At which strain along [100] under uniaxial stress does the minimum direct gap of Ba3Ti2SnO9 (Pmm2) reach 2.216 eV, within 0.006 eV? vdW-DF-C09 calculations in SIESTA answer this. Before these calculations, the structures had been relaxed with PBE. Calculations are available only at the following settings: -0.8, 0, +0.8 and +1.6 %.

A first run is made at -0.8 %. It gives 2.295 eV.

A value that is too high at an extreme setting leaves one direction open. The search moves to +0.8 %, which gives 2.233 eV.

The last two runs, joined by a straight line, meet the target at about +1.24 %. The run at +1.6 %, the nearest available, gives 2.202 eV.

Neither +0.8 % nor +1.6 % gives a result within the tolerance, although the target of 2.216 eV lies between their results and no setting exists between them. The closer of the two is +1.6 %, with 2.202 eV. Linear interpolation puts the target near +1.24 %.